Using r2SCAN in VASP 6.6.1, the mean nearest-neighbour distance of Ti6GaSb (P-6m2) is calculated at several values of the pressure until it comes to 2.853 Å, within 0.003 Å. The calculations are limited to 0, 2.5, 5, 7.5 and 10 GPa, and no other settings are possible.

A first calculation at 0 GPa gives 2.871 Å. Current value: too high. Because pressure usually brings the atoms closer together, the search moves toward 5 GPa. Result: 2.836 Å. A linear estimate through the two latest runs points to about 2.6 GPa. Taking the nearest setting, 2.5 GPa, we obtain 2.853 Å. The run at 2.5 GPa gives 2.853 Å, close enough to 2.853 Å. The search is finished after three runs.